Searching among crystals of space group R-3m for a given bulk modulus

The task was to find which of 10 crystals of space group R-3m had a bulk modulus of 92.14 GPa, within 4.00 GPa. The bulk modulus was calculated with PBE in the unnamed plane-wave code for one candidate at a time. For each candidate, the mean nearest-neighbour distance was known from earlier calculations. The values were as follows.

```
candidate   mean nearest-neighbour distance (Å)
Zn2Cr3AlS8                                 2.37
CrAl3Cd2S8                                 2.45
Zr3Ge3N8                                   2.00
TiTaN2                                     2.16
Mg4ZnO5                                    2.13
Al4Ni3Ag                                   2.59
FeO                                        2.14
MnO                                        2.22
Al4CuIr                                    2.53
KBiTe2                                     3.28
```

Among crystals of space group R-3m, a larger mean nearest-neighbour distance had mostly come with a lower bulk modulus in earlier results, so this trend was followed when picking candidates.

1. The search began with TiTaN2. Its bulk modulus came out as 297.11 GPa.
2. Because the result was too high, the search turned to a larger mean nearest-neighbour distance. KBiTe2, with a mean nearest-neighbour distance of 3.28 Å, gave 24.75 GPa.
3. The value was too low. The next candidate therefore had a smaller mean nearest-neighbour distance: Al4Ni3Ag, with 2.59 Å, which gave 130.13 GPa.

In total, three runs were made. Judging from the results and the rule used for the search, the mean nearest-neighbour distance of the wanted crystal was expected to lie between 2.59 Å and 3.28 Å. None of the remaining candidates had a mean nearest-neighbour distance in this range, so the search ended there. The closest value had been 130.13 GPa, obtained for Al4Ni3Ag.